Using VASP 6.6.1 with PBE+D4, I went through 14 crystals that contain aluminium one at a time to find one with a band gap of 3.5 eV, within 0.1 eV. Earlier calculations give the volume per atom of every candidate, listed below.

| candidate | structure | volume per atom (Å³) |
|---|---|---|
| AlGa4SbAs4 | Imm2 | 23.9 |
| AlBAs2 | P-3m1 | 17.4 |
| LaAlO3 | cubic perovskite | 10.8 |
| GaAlAs2 | Pmc2_1 | 22.8 |
| AlInAs2 | P-4m2 | 25.4 |
| GaAlN2 | Pmc2_1 | 10.9 |
| GaAlSb2 | P-4m2 | 28.9 |
| Al3InP4 | P-43m | 21.4 |
| AlGaIn2O6 | P-6m2 | 11.4 |
| Al2GaCu2 | P3m1 | 14.5 |
| AlGa2P3 | P3m1 | 20.1 |
| AlGaIn2As4 | Pmm2 | 25.5 |
| AlInSbAs | Pmm2 | 28.5 |
| LaAl2BiO6 | R32 | 10.9 |

Past results on crystals that contain aluminium point one way. A larger volume per atom usually comes with a smaller band gap, and that helps decide what to try.

The first run is for AlGa4SbAs4: 0.3 eV. Too low. Going to a smaller volume per atom, I picked LaAlO3 (10.8 Å³), which gives 3.5 eV. This crystal fits the target of 3.5 eV. The search ends here.